Which biaxial strain in the (0001) plane gives La2O3 (P-3m1) a static permittivity of 28.4, within 0.1? We address this with PBE calculations in Quantum ESPRESSO. Calculations are available only at -0.5, 0, +0.5 and +1 %.

We start at 0 %. This gives 29.1. This value is too high. One run does not show the direction, so we try +1 %. It gives 30.9. A linear estimate places the target near −0.39 %. The closest available setting is −0.5 %. The run gives 28.4. This is within the tolerance, so no further run is needed.